**The density of HfTiPb2O6 (I4/m) as a function of biaxial strain in the (001) plane**

At which biaxial strain in the (001) plane does the density of HfTiPb2O6 (I4/m) reach 9.66 g/cm³, within 0.02 g/cm³? This is answered by calculations with PET-MAD-S 1.6+D3(BJ) in UPET. Calculations are available only at the following settings: -1.6, -0.8, 0, +0.8 and +1.6 %.

We begin at 0 %, which yields 9.47 g/cm³.
The value so far is too low. Since stretching a crystal usually lowers its density, the next setting is −0.8 %, which gives 9.56 g/cm³.
A straight line through the last two runs reaches the target at about −1.69 %. The nearest available setting is −1.6 %, which gives 9.66 g/cm³.
This agrees with the target of 9.66 g/cm³ to within the tolerance, which ends the search after three runs.